# How share of Ga replaced by Al controls the density of GaAs (zinc blende)

For GaAs (zinc blende), the density depends on share of Ga replaced by Al. Which value gives 4.53 g/cm³, within 0.08 g/cm³? PBEsol calculations in VASP decide. Only a limited set of settings is available. It consists of 0, 25, 50, 75 and 100 %.

We start at 100 %. The result is 3.69 g/cm³. The first run used the setting at one end of the range. Its result was too low. Only settings on one side remain, so 50 % comes next. It gives 4.49 g/cm³. That is close enough to 4.53 g/cm³. The search stops after two runs.